**How I found the pressure for a chosen minimum optical phonon frequency in HgCdTe2 (P3m1)**

I searched for the pressure at which the minimum optical phonon frequency of HgCdTe2 (P3m1) comes to 20.79 cm⁻¹, with a tolerance of 0.50 cm⁻¹, running LDA in VASP. My runs are limited to 0, 1, 2 and 4 GPa, with nothing in between.

First I tried 0 GPa. That gives 22.69 cm⁻¹.

With the first run placed at one end of the range of settings and its result too high, all remaining candidates lie on a single side. Among them, 2 GPa comes next, and it gives 19.02 cm⁻¹.

Fitting a straight line to the last two points puts the target near 1.0 GPa, so I ran the closest available setting, 1 GPa, and got 21.04 cm⁻¹.

This is close enough to 20.79 cm⁻¹, so no further runs were needed.